## Determination of the biaxial strain in the (0001) plane yielding a specified volume per atom for In4SbAsP2 (R3m)

Calculations with PET-MAD-S 1.6 in UPET were used to find the biaxial strain in the (0001) plane at which In4SbAsP2 (R3m) attains a volume per atom of 28.825 Å³, within 0.050 Å³. No settings other than -0.8, 0, +0.8 and +1.6 % can be used in the calculations.

At 0 %, the first calculation yielded 28.492 Å³. The result up to this point was too low. This, together with the fact that stretching a crystal usually gives it more volume, led to +1.6 % being calculated next, and 29.124 Å³ was obtained. A linear estimate from the last two runs places the target near +0.84 %. The run was made at +0.8 %, the closest setting available, and gave 28.803 Å³. The target of 28.825 Å³ was thus met within the tolerance, and no further runs were made.